Which of 11 crystals that contain oxygen has a Debye temperature of 284 K, within 20 K? We calculate the Debye temperature one candidate at a time with SevenNet-0 in SevenNet. Previously calculated volumes per atom of the candidates are given below.

```
candidate   structure  volume per atom (Å³)
CuPtO2           R-3m                11.028
Y2Si3P4O3     P-42_1m                18.420
K2NbVO6        P4/mmm                12.490
Zn2SiSnO6          R3                10.196
YAlIn2O6           R3                12.480
BaCaScNbO6         R3                13.781
CaHgSO         P6_3mc                20.530
SrPb3O4         Pm-3m                18.142
Mg5CuO6          C2/m                 9.701
W3MoO12        P4/mmm                14.377
ZnCuO2          P-4m2                12.102
```

The choice is guided by earlier results for crystals that contain oxygen: those with a larger volume per atom mostly have a lower Debye temperature. BaCaScNbO6 is tried first, with a Debye temperature of 515 K. This is too high, so a crystal with a larger volume per atom follows: Y2Si3P4O3 (18.420 Å³), giving 371 K. The result exceeds the target. Next is CaHgSO, with a larger volume per atom of 20.530 Å³, which yields 267 K. This is the crystal sought, found after three runs.